### A crystal with a target maximum gap near the Fermi level among phosphorus-doped crystals that contain selenium

This section asks which of 11 phosphorus-doped crystals that contain selenium reaches a maximum gap near the Fermi level of 0.49 eV, to within 0.03 eV. Candidates are calculated one by one with r2SCAN+D3(BJ)-ATM in the unnamed plane-wave code. Earlier calculations provide the distance to the site's neighbours of the candidates. The following table summarises them.

\begin{tabular}{lrrr}
\hline
candidate & crystal structure & defect & mean distance to neighbours (Å) \\
\hline
Ba3In2SeO5 & P4/mmm & P-doped, cell of 44 atoms & 3.857 \\
MoSe2 & R3m & P-doped, −0.75\% biaxial strain in the (0001) plane, cell of 36 atoms & 2.396 \\
Sb2Te2Se & R-3m & P-doped, cell of 35 atoms & 2.614 \\
BiSbTe2Se & P-1 & P-doped, cell of 30 atoms & 2.675 \\
Zn6TeSe3S2 & P2 & P-doped, cell of 24 atoms & 2.340 \\
W2SeS3 & P3m1 & P-doped, cell of 24 atoms & 2.419 \\
MoSeS & R3m & P-doped, −3\% biaxial strain in the (0001) plane, cell of 36 atoms & 2.385 \\
SnSe2 & CdI2 type & P-doped, cell of 27 atoms & 2.566 \\
Sb2TeSe2 & R3m & P-doped, cell of 35 atoms & 2.860 \\
GaAgSe2 & I-42d & P-doped, cell of 32 atoms & 2.360 \\
Cd3SeS2 & Cm & P-doped, cell of 36 atoms & 2.500 \\
\hline
\end{tabular}

For phosphorus-doped crystals that contain selenium, earlier results link distance to the site's neighbours and maximum gap near the Fermi level. Those with a larger distance to the site's neighbours mostly have a smaller maximum gap near the Fermi level. This relation guides the choice. The first candidate, P-doped Zn6TeSe3S2, gives 0.88 eV. The result is above the target. The next candidate, P-doped Sb2TeSe2, has a larger distance to the site's neighbours of 2.860 Å and gives 0.50 eV. With this result, the target of 0.49 eV is met within the tolerance. The crystal sought has thus been found.